Finding which of the 15 crystals that contain nitrogen has a transverse speed of sound of 4.8 km/s, within 0.1 km/s, meant calculating the candidates one after the other, which I did with PET-OMAD-S in UPET 0.3.1.

For each candidate, the volume per atom is known from earlier calculations. Here they are:

\begin{tabular}{lr}
\hline
candidate & volume per atom (Å³) \\
\hline
Sc3HfN4 (Pm-3m) & 11.120 \\
TaWCN (Cm) & 10.516 \\
InBSbN (R3m) & 17.007 \\
Ti2Nb2CN3 (P4mm) & 10.108 \\
Hf2Ta2CN3 (P-6m2) & 11.221 \\
MgSnN2 (R3m) & 14.063 \\
YSc3GaInN6 (Cm) & 11.704 \\
Hf3Ta2N5 (C2/m) & 10.976 \\
HfTi2CN2 (P3m1) & 10.251 \\
Al4Ga4P7N (Cm) & 18.955 \\
LaSc6AlN8 (C2/m) & 11.743 \\
Y2GaN3 (P3m1) & 15.725 \\
Zr3InN4 (Pm-3m) & 12.080 \\
HfWN2 (C2/m) & 10.825 \\
Al2GaIn3N6 (P3m1) & 13.095 \\
\hline
\end{tabular}

In earlier results for crystals that contain nitrogen, the ones with a larger volume per atom mostly have a lower transverse speed of sound, so I picked candidates with that in mind. My first choice was Al4Ga4P7N, and its transverse speed of sound turned out to be 3.7 km/s. This was too low, which called for a smaller volume per atom. I chose Y2GaN3 at 15.725 Å³, and the result was 2.5 km/s. Against expectation, the value for Y2GaN3 drifted away from the target, a sign that the volume per atom is not all that matters. I went on searching. Since the result was below the target, I moved to Ti2Nb2CN3, with a smaller volume per atom of 10.108 Å³, and got 4.8 km/s. That matches 4.8 km/s, so this crystal is the one the search was after.